Searching among crystals that contain magnesium for a crystal with a chosen formation energy

Calculations at the r2SCAN level in the unnamed code are used here to find, one by one, which of 11 crystals that contain magnesium has a formation energy of −0.8381 eV/atom, within 0.0900 eV/atom. Each candidate's volume per atom, taken from earlier calculations, appears in the following table.

| candidate | structure | volume per atom (Å³) |
|---|---|---|
| MgGeBi2 | I-42d | 34.397 |
| MgV2O6 | Amm2 | 14.819 |
| MgZr2N3Cl | P4/mmm | 13.780 |
| Mg4Zn2CdO7 | C2/m | 10.043 |
| MgIn4CdO8 | F-43m | 13.372 |
| Mg8SiGe2Sn | I4/mmm | 22.479 |
| KMgBi | P4/nmm | 33.652 |
| MgHg3O4 | P3m1 | 15.866 |
| Mg2TeS | Cm | 27.731 |
| MgZrInNi2 | Cmmm | 16.744 |
| MgAlSi | P4/nmm | 17.783 |

Earlier results for crystals that contain magnesium show that those with a larger volume per atom mostly have a higher formation energy. This guides the choice among the candidates.

1. A first calculation on MgZrInNi2 yields −0.3080 eV/atom.
2. Since the result is too high, MgIn4CdO8 is chosen next for its smaller volume per atom of 13.372 Å³, and it gives −1.9059 eV/atom.
3. Next, MgHg3O4 is chosen, since its volume per atom of 15.866 Å³ lies nearest to the 15.625 Å³ given by a straight line through the last two results. It gives −0.8416 eV/atom.

This crystal is the one that was looked for, and the search ends here.